This search looks for the strain along [001] under uniaxial stress that gives ZrTiSiGe (Pmmm) a volume per atom of 17.54 Å³, within 0.01 Å³. All runs use PBE in CP2K 2026.2. Only a fixed set of settings is available for runs, namely 0, +1, +2 and +3 %.

We start at 0 % and get 17.35 Å³.

Running +1 % next gives 17.44 Å³. The choice of side comes from the fact that stretching a crystal usually gives it more volume, and the value before it was too low.

From a straight line through the last two points, the target should be at roughly +2.1 %. At +2 %, the nearest setting, we get 17.54 Å³.

This is close enough to the target of 17.54 Å³, which ends the search after three runs.